**Looking through crystals of space group P4/mmm for a given volume per atom**

Out of 11 crystals of space group P4/mmm, we look for one with a volume per atom of 10.286 Å³, within 0.300 Å³, and compute the volume per atom one candidate at a time with PET-OMat-S in UPET. Here is the mean atomic mass for all the candidates, known before we begin:

```
candidate,mean atomic mass (u)
LiZnAg2,72
W2SiN,102
Mn3Fe13,56
Cs2GePbI6,131
Ba3ZrTi2O9,50
FeNiN,43
BaSc2ZrO6,41
Ni2IrRuSi8,53
Cr2Fe2C,46
Ti3NbN4,37
ZrTaSi2,82
```

Earlier results for crystals of space group P4/mmm show that those with a higher mean atomic mass mostly have a larger volume per atom. We use that to pick which candidate to try.

We begin with Mn3Fe13 and get 11.251 Å³.

Too high. We move to a lower mean atomic mass and take Ba3ZrTi2O9, whose mean atomic mass is 50 u. It gives 13.849 Å³.

For Ba3ZrTi2O9, the value drifts away from the target, which tells us mean atomic mass is not the only thing that counts. We carry on with the search. Since we're above the target, we try BaSc2ZrO6, with its lower mean atomic mass of 41 u. It gives 13.272 Å³.

Since we're above the target, we try Ti3NbN4, with its lower mean atomic mass of 37 u. It gives 10.024 Å³.

This crystal fits 10.286 Å³, and the search ends here after four runs.